**CO2 (P4_12_12): locating the biaxial strain in the (001) plane that yields a chosen minimum direct gap**

The question is at which biaxial strain in the (001) plane the minimum direct gap of CO2 (P4_12_12) reaches 9.828 eV, within 0.007 eV. Calculations with G0W0@PBE in VASP are used to answer it. Structural relaxation was carried out separately, with PBEsol, before the present calculations. No settings other than -3.6, -2.4, -1.2 and 0 % could be computed in this series.

Starting at 0 %, the calculation yielded 9.807 eV. Since the first run already sat at the end of the range and fell short of the target, the only settings left to test are on the opposite side. Setting -1.2 % was taken next and gave 9.843 eV. No available setting gives a result within the tolerance. The two settings on either side of the target of 9.828 eV are -1.2 % and 0 %, and the closer of them is -1.2 %, which gave 9.843 eV. Linear interpolation between their results indicates a setting of about -0.7 %.